Which of 12 crystals of space group I-42m has a Young's modulus of 31.44 GPa, within 2.00 GPa? We calculate the Young's modulus with MACE-MPA-0 in MACE 0.3.16, one candidate at a time. The mean nearest-neighbour distance of each candidate is known from earlier calculations and is listed in the table below.

| candidate | mean nearest-neighbour distance (Å) |
|---|---|
| KMg2InS4 | 2.56 |
| LiMn2InTe4 | 2.76 |
| Cu3BiTe4 | 2.64 |
| Re3P | 2.40 |
| Mg2AlAgS4 | 2.36 |
| In2CdGeBi4 | 2.85 |
| La4Mn2FeCoSn4 | 2.89 |
| ZnBeSn2As4 | 2.40 |
| CaIn2Se4 | 2.67 |
| AlCu2AgTe4 | 2.62 |
| ScGaCu2S4 | 2.34 |
| Ca2AlAgTe4 | 2.80 |

The choice is guided by earlier results for crystals of space group I-42m, in which a larger mean nearest-neighbour distance mostly goes with a lower Young's modulus. The search begins with Re3P, for which the Young's modulus is 274.30 GPa. The result lies above the target, so we pick In2CdGeBi4, whose mean nearest-neighbour distance of 2.85 Å is larger. Its result is 21.87 GPa. We next take Ca2AlAgTe4, whose mean nearest-neighbour distance of 2.80 Å is closest to the linear estimate of 2.83 Å from the last two results. It gives 19.23 GPa. This goes against the rule: Ca2AlAgTe4 is further from the target, not closer. The mean nearest-neighbour distance evidently does not decide everything, and the search goes on. Because the last result is too low, the next choice is LiMn2InTe4, a crystal with a smaller mean nearest-neighbour distance (2.76 Å). It gives 28.49 GPa. The value is too low. CaIn2Se4, whose mean nearest-neighbour distance is smaller at 2.67 Å, comes next and gives 18.61 GPa. The result for CaIn2Se4 moved away from the target, against the rule of thumb, so the mean nearest-neighbour distance is not the only factor. We continue the search. Because the last result is too low, the next choice is AlCu2AgTe4, a crystal with a smaller mean nearest-neighbour distance (2.62 Å). It gives 31.54 GPa. This crystal meets the target within the tolerance, and no further candidates need to be checked.